### Search over share of S replaced by Se for a prescribed lattice parameter c of Cd4TeS3 (Pmm2)

The aim here is to find the share of S replaced by Se for which Cd4TeS3 (Pmm2) has a lattice parameter c of 6.076 Å, to within 0.010 Å. Calculations were carried out with UPET at the PET-OMat-S level. Runs are available at 0, 33.3, 66.7 and 100 % and at no other settings.

The initial setting of 66.7 % results in 6.222 Å.

The value exceeds the target. To establish the direction of change, we ran a second calculation at 33.3 %, which yields 6.151 Å.

The previous step fell short of the target while moving the right way. The next setting, 0 %, gives 6.083 Å.

This lies within the tolerance, and the search ends here.